Calculations with PBEsol in Quantum ESPRESSO determine which share of In replaced by Nb brings the lattice parameter a of InN (rock salt) to 4.643 Å, within 0.010 Å. The settings at which a run can be performed are 0, 25, 75 and 100 %, and no intermediate values are available.

Run 1 is made at 100 %. Result: 4.378 Å. Because the starting setting lies at the edge of the range and its result is too low, the remaining settings all lie on one side. Of these, 25 % is run next and yields 4.603 Å.

A straight line through the two latest results gives about 12 %. The nearest setting that can be used is 0 %. It gives 4.640 Å. The result matches 4.643 Å within the tolerance. The search ends here.